The target is a band gap of 1.02 eV, within 0.10 eV. There are 9 crystals of space group C2/c to choose from. Each is calculated in turn with WC in Quantum ESPRESSO 7.5. Relaxation of the structures was done earlier, with PBE. For each candidate, the known mean atomic mass is shown in the table.

```
candidate  mean atomic mass (u)
Cr2F5                      28.4
AlTlH4                     39.2
Cr2Cl5                     40.2
TiSi2O6                    22.2
K2CO3                      23.0
Ag2CO3                     46.0
CaGa4O7                    35.9
Cr2Br5                     71.9
CaNiSi2O6                  25.1
```

Earlier results for crystals of space group C2/c show a trend. Those with a higher mean atomic mass mostly have a smaller band gap. We use this to guide the choice.

First, CaGa4O7 is calculated. The result is 2.45 eV. Since the value is too high, we move to a higher mean atomic mass. The candidate is Cr2Cl5 (40.2 u), which gives 0.24 eV. The last two results, on a straight line, put the target near 38.7 u in mean atomic mass. The nearest remaining candidate, AlTlH4 (39.2 u), gives 1.04 eV. This is the crystal we were looking for. No more candidates are needed.